Our task is to find the biaxial strain in the (001) plane for which the density of VTl3Se4 (I-43m) comes to 7.948 g/cm³, allowing a deviation of 0.020 g/cm³. The calculations are done with LDA in CP2K. Keep in mind that the search is limited to the settings -4.5, -3, -1.5 and 0 %, because runs can only be carried out at these.

A first run at 0 % returns 7.502 g/cm³. The result so far is too low. Since stretching a crystal usually lowers its density, the next setting should lie on the side that corrects this, so we ran −1.5 %, which gave 7.650 g/cm³. A linear estimate from the last two runs puts the target at roughly −4.5 %. The nearest setting available is −4.5 %, and the run there yields 7.941 g/cm³. The value is within the tolerance, which completes the search after three runs.

The table below lists every run described above, in the order in which it was made.

| strain (%) | density (g/cm³) |
|---|---|
| 0 | 7.502 |
| −1.5 | 7.650 |
| −4.5 | 7.941 |